Which of 11 films that contain tin has an ionisation energy of 5.116 eV, within 0.100 eV? The ionisation energy is calculated with PBE in GPAW 26.7.0, one candidate at a time. For each candidate, the mean nearest-neighbour distance is already available from previous calculations.

```
candidate	crystal structure	film	mean nearest-neighbour distance (Å)
Mg6SiGeSn(100)	Imm2	9.2 Å	2.7416
SnO2(100)	rutile	9.7 Å	2.0513
Ge4SnTe4S(010)	Cm	6.3 Å	2.6488
BaAg2SnS4(001)	I222	4.2 Å	2.5225
Rb2SnF6(10-10)	P-3m1	21.4 Å	2.2156
Sr2HfSnO6(100)	I4/m	5.8 Å	2.1016
SnPbSe2(100)	P4/nmm	4.3 Å	2.8134
CdSnS3(11-20)	R-3	6.6 Å	2.4839
Sn2SeS(11-20)	R-3m	8.4 Å	2.6944
Sr2TiSnO6(100)	I4/m	5.7 Å	2.0248
Ge4SnC(11-20)	P3m1	3.9 Å	2.2455
```

In earlier results for films that contain tin, the mean nearest-neighbour distance and the ionisation energy mostly move in opposite directions: a larger mean nearest-neighbour distance comes with a lower ionisation energy. The search uses this.

The search starts with Mg6SiGeSn(100), which gives 3.782 eV. This is too low, so a crystal with a smaller mean nearest-neighbour distance is next: CdSnS3(11-20), with 2.4839 Å. It gives 6.314 eV. A straight line through the last two results puts the target at a mean nearest-neighbour distance of about 2.6058 Å. Of the remaining candidates, Ge4SnTe4S(010) is nearest, with 2.6488 Å. It gives 4.907 eV. To raise the value, a candidate with a smaller mean nearest-neighbour distance is taken: BaAg2SnS4(001), at 2.5225 Å. The result is 5.714 eV. The search yields no result. By the rule of the search and the values obtained so far, the required mean nearest-neighbour distance is between 2.5225 Å and 2.6488 Å. The candidates not yet tried all fall outside this range. The closest value, 4.907 eV, belongs to Ge4SnTe4S(010).